# Finding a crystal with a given minimum direct gap among crystals that contain selenium

We search 10 crystals that contain selenium for one with a minimum direct gap of 0.27 eV, within 0.05 eV. One candidate at a time is calculated with PW91 in FLEUR. The crystal structures were relaxed beforehand with a different method, PBE. We already know the mean atomic mass of each candidate. These values are listed here.

<table>
<tr><th>candidate</th><th>mean atomic mass (u)</th></tr>
<tr><td>CdSnSeS (Pmm2)</td><td>86</td></tr>
<tr><td>CaPbSe2 (P4/mmm)</td><td>101</td></tr>
<tr><td>Ge2TeSe (R-3m)</td><td>88</td></tr>
<tr><td>PbSe (rock salt)</td><td>143</td></tr>
<tr><td>Zn2SeS (P-4m2)</td><td>60</td></tr>
<tr><td>ZnPbTeSe (R3m)</td><td>120</td></tr>
<tr><td>Mg2Hg2TeSe3 (Cm)</td><td>102</td></tr>
<tr><td>ZnHg2Se3 (C2)</td><td>117</td></tr>
<tr><td>MgCd2SeS2 (P3m1)</td><td>65</td></tr>
<tr><td>Ca2TeSe (R-3m)</td><td>72</td></tr>
</table>

For crystals that contain selenium, earlier results give a useful rule: when the mean atomic mass is higher, the minimum direct gap is mostly smaller. The choice below follows this rule.

Candidate 1 is Zn2SeS, with a calculated minimum direct gap of 1.44 eV. This is too high, so the next candidate should have a higher mean atomic mass. We take Mg2Hg2TeSe3, whose mean atomic mass is 102 u. It gives 0.28 eV. The target is met by Mg2Hg2TeSe3, with 0.28 eV.